Rb2AgBiCl6 (P4/mmm): pressure required for a given density

Calculations with PBE in VASP are used to find the pressure at which the density of Rb2AgBiCl6 (P4/mmm) equals 4.33 g/cm³ to within 0.04 g/cm³. Calculations are restricted to the settings 0, 2, 4 and 8 GPa.

Run 1 at 4 GPa: 4.00 g/cm³. The result so far is too low, and pressure raises the density. On that basis the search continues with 8 GPa, which returns 4.34 g/cm³. That meets the target of 4.33 g/cm³ within the set tolerance, so no further runs are needed.